The aim is to identify, among 10 crystals of space group P6_3/mmc, a crystal whose minimum direct gap is 2.29 eV within 0.08 eV. Calculations with SCAN in VASP 6.6.1 are performed on one candidate at a time. Prior to these calculations, the structures were relaxed with PBEsol. The following table lists the candidates together with their mean atomic mass, which is already known.

| candidate | mean atomic mass (u) |
|---|---|
| GaAgO2 | 52.40 |
| AlCuO2 | 30.63 |
| Li3Bi | 57.45 |
| SrIn2P2 | 75.84 |
| KGaO2 | 35.20 |
| NaLiS2 | 23.51 |
| BaAgAs | 106.71 |
| KLaO2 | 52.50 |
| GaInO3 | 46.51 |
| ScInO3 | 41.55 |

For crystals of space group P6_3/mmc, the minimum direct gap has been found in most cases to decrease as the mean atomic mass increases, which informs the selection of the next candidate.

1. For Li3Bi, the first candidate, the minimum direct gap is found to be 1.21 eV.
2. As the result is too low, AlCuO2 is chosen next, its mean atomic mass of 30.63 u being lower. It produces 2.83 eV.
3. According to a straight line through the two most recent results, the target corresponds to a mean atomic mass of about 39.57 u. The candidate closest to this value is ScInO3, with 41.55 u, and it produces 2.87 eV.
4. The calculation for ScInO3 departs from the target rather than approaching it. This indicates that other factors besides the mean atomic mass play a part. The search goes on. As the result is too high, KLaO2 is chosen next, its mean atomic mass of 52.50 u being higher. It produces 1.74 eV.
5. A straight line through the last two results places the target at a mean atomic mass of about 47.17 u. Among the remaining candidates, GaInO3 comes nearest, with 46.51 u, and gives 2.31 eV.

The result matches the target of 2.29 eV, so this crystal is the one sought, found after five runs.